Calculations with LDA in GPAW seek the biaxial strain in the (001) plane at which the volume per atom of W2MoSi5Ge (Fmm2) equals 13.74 Å³, within 0.03 Å³. Calculations are available only at 0, +0.8, +1.6 and +2.4 %.

The first run is made at 0 %. The result is 13.38 Å³. The last result was too low. In general, stretching a crystal usually gives it more volume. This led to +1.6 % as the next setting, with a result of 13.73 Å³. This is within the tolerance, and the search ended.